**Picking, from crystals that contain boron, a crystal with a chosen mean nearest-neighbour distance**

Suppose a mean nearest-neighbour distance of 1.4865 Å is required, within 0.0200 Å. Which of 9 crystals that contain boron provides it? We calculate candidates one at a time, using GPAW 26.7.0 with PBE+D3(BJ).

The candidates, with their known mean atomic mass, are:

| candidate | structure | mean atomic mass (u) |
|---|---|---|
| InB2As3 | P-6m2 | 60.2 |
| AlB3N4 | Imm2 | 14.4 |
| ScGaBAs3 | P6_3mc | 58.4 |
| B4Sb3P | P-43m | 54.9 |
| InB5P6 | P-62m | 29.6 |
| AlBAs2 | P-6m2 | 46.9 |
| B4AsN3 | P-6m2 | 20.0 |
| B7SbP8 | P-6m2 | 27.8 |
| B4SbP3 | P-43m | 32.2 |

For crystals that contain boron, a higher mean atomic mass mostly goes with a larger mean nearest-neighbour distance, as earlier results show. We use this to choose. Starting with InB5P6, the calculation gives a mean nearest-neighbour distance of 1.9142 Å. To bring the value down, AlB3N4 is calculated (mean atomic mass 14.4 u, lower): 1.4999 Å. That result matches the target of 1.4865 Å, and the search stops after two runs.